The aim here is to find the strain along [111] under uniaxial stress at which the Fermi velocity of Ba (bcc) comes to 3.890 ×10⁵ m/s, within 0.006 ×10⁵ m/s. Each step is an LDA calculation run in FLEUR MaX-R8.1. We take the structures as relaxed with PBEsol, a separate method from the one behind the tabulated values. Calculations are available only at -2.4, -1.2, 0, +1.2 and +2.4 %, so the answer has to be one of these settings.

At 0 %, the starting point, the result is 3.944 ×10⁵ m/s.

We are above the target, but one result is not enough to fix the direction. A run at -2.4 % gives 3.958 ×10⁵ m/s.

We moved away from the target, so we reverse and run at +1.2 %. The result is 3.890 ×10⁵ m/s.

This lies within the tolerance, so 3.890 ×10⁵ m/s counts as reached after three runs in total.